We look for the strain along [100] under uniaxial stress that brings the transverse strain of CoPtSi2 (Pmc2_1) to −0.67 %, to within 0.08 %, with LDA calculations run in SIESTA. Calculations are limited to the settings -2.4, -1.2, +1.2 and +2.4 %.

The first run, at +1.2 %, gives −0.41 %.

The value so far is too high. Since a crystal that is stretched in one direction usually shrinks across it, the next setting is +2.4 %, which gives −0.81 %.

Between the neighbouring settings +1.2 % and +2.4 % the result passes −0.67 %, yet both miss the tolerance. The nearer is +2.4 % at −0.81 %, and interpolating between them gives roughly +2.0 %.